Calculations with PBEsol in Quantum ESPRESSO serve to find the biaxial strain in the (10-10) plane at which the in-plane stress of Li9P2N (R-3m) equals 2.2 GPa within 0.3 GPa. No settings other than -3, -1.5, +1.5 and +3 % were accessible to the calculations.

The search starts at -1.5 %, which gives -1.5 GPa. The result is too low, and because more stretching needs more tensile stress, the search moves to +1.5 %, where the value is 1.2 GPa. A straight line through the last two runs reaches the target at about +2.6 %. The nearest available setting, +3 %, gives 2.3 GPa. This lies within the tolerance, and the search ends after three runs.